The question is which of 11 crystals of the Cu3Au type that contain nickel reaches a Debye temperature of 409.1 K, to within 10.0 K. Each candidate is calculated separately with PET-OMat-S, using UPET.

For every candidate, the mean atomic mass is already known. It is listed in the table below.

```json
[
  {"candidate": "NiPt3", "mean atomic mass (u)": 161},
  {"candidate": "Ni3Si", "mean atomic mass (u)": 51},
  {"candidate": "Mg3Ni", "mean atomic mass (u)": 33},
  {"candidate": "AlNi3", "mean atomic mass (u)": 51},
  {"candidate": "NiAu3", "mean atomic mass (u)": 162},
  {"candidate": "Fe3Ni", "mean atomic mass (u)": 57},
  {"candidate": "NiAg3", "mean atomic mass (u)": 96},
  {"candidate": "Ni3Ru", "mean atomic mass (u)": 69},
  {"candidate": "Ni3Pd", "mean atomic mass (u)": 71},
  {"candidate": "NiCu3", "mean atomic mass (u)": 62},
  {"candidate": "Ni3Cu", "mean atomic mass (u)": 60}
]
```

Among crystals of the Cu3Au type that contain nickel, a higher mean atomic mass mostly goes with a lower Debye temperature, as earlier results show. We use this to choose among the candidates. Starting with Ni3Ru, we obtain 434.5 K. Too high. Following the rule of thumb, we pick Ni3Pd, with a higher mean atomic mass of 71 u. The result is 416.2 K. The result lies within the tolerance around the target, which makes this crystal the answer to the search.